Here I looked for the pressure that gives Sr2HfSnO6 (C2/m) a band gap of 4.09 eV, allowing a deviation of 0.02 eV. All runs used optB88-vdW in CP2K 2026.2. Since the calculations can only be done at 0, 1.5, 3 and 4.5 GPa, the question really comes down to which of these settings gets closest.

I started at 0 GPa, which gives 3.87 eV.

Starting at an extreme setting has a useful consequence here: the value was too low, so every remaining candidate lies on the same side. The next run used 3 GPa and returned 4.08 eV.

Since this is within the tolerance, the search is finished, with two runs in total.